At which biaxial strain in the (001) plane does the density of Ta2O5 (Pmmn) come to 7.48 g/cm³, within 0.02 g/cm³? The question was answered with PBEsol calculations carried out in VASP. Runs are available at 0, +0.75, +1.5 and +2.25 % and at no other settings, which means the setting in question can only be one of these.

Starting at 0 %, the calculation gives 7.58 g/cm³. It is known that stretching a crystal usually lowers its density. With the current value too high, this pointed the search toward +1.5 %, and the run there gave 7.38 g/cm³. A linear estimate from the last two results places the target near +0.75 %. The closest setting available is +0.75 %, where the value is 7.48 g/cm³. The result is within the tolerance of the target, which concludes the search.